**Screening crystals of space group I-4m2 by Young's modulus**

Among 12 crystals of space group I-4m2, we want the one that reaches a Young's modulus of 47.95 GPa, within 6.00 GPa. We compute the Young's modulus with SevenNet-0 in SevenNet 0.13.0, one crystal after another.

The table below collects the volume per atom of each candidate, as earlier calculations give it.

| candidate | volume per atom (Å³) |
|---|---|
| NbSi2BiO8 | 11.96 |
| Zn3Se2S | 22.46 |
| Cd3Se2S | 28.68 |
| Cd5TeSe2S2 | 29.55 |
| Zn3Te2Se | 27.53 |
| YTaSi2O8 | 11.35 |
| Ti2SiGeO8 | 10.42 |
| Lu2VAsS8 | 24.03 |
| VSbO4 | 12.99 |
| CoNiCu2 | 11.39 |
| Ga2CuPSe2 | 21.93 |
| Hg3Se2S | 29.55 |

For crystals of space group I-4m2, earlier results tell us something useful: when the volume per atom is larger, the Young's modulus is mostly lower. So we let the volume per atom steer the search. The first candidate is Cd5TeSe2S2, which gives 34.32 GPa. Too low. We move to a smaller volume per atom and take Zn3Te2Se, whose volume per atom is 27.53 Å³. It gives 44.86 GPa. So this is the crystal we are looking for, and we stop after two runs.